For SiC (wurtzite), the minimum direct gap should be 3.75 eV, within 0.01 eV. Which isotropic strain gives this? PBEsol calculations in the unnamed plane-wave code are used to find out. We can run the calculation at 0, +0.6, +1.2, +1.8, +2.4 and +3 % only.

We begin at 0 % and get 3.86 eV.

The first run sat at an end of the range. Its value was too high. So only the settings on one side are left. We try +0.6 % next and get 3.82 eV.

A linear estimate from the last two runs gives about +1.65 %. The closest setting we can use is +1.8 %. The result is 3.75 eV.

That is close enough. The search took three runs.